# The strain along [11-20] under uniaxial stress that gives GaIn3Se3S (P3m1) a chosen minimum direct gap

This entry finds the strain along [11-20] under uniaxial stress at which the minimum direct gap of GaIn3Se3S (P3m1) reaches 0.41 eV, within 0.01 eV. Calculations with PBE+D3(BJ) in GPAW 26.7.0 supply each value. Only the settings 0, +0.8, +1.6 and +2.4 % are available for this search.

The initial setting is +1.6 %, and the result is 0.31 eV. That falls short of the target. To learn which way to go, a second run at 0 % follows and returns 0.42 eV. The search stops at 0 %, which gives 0.42 eV and so meets the target. It needed two runs.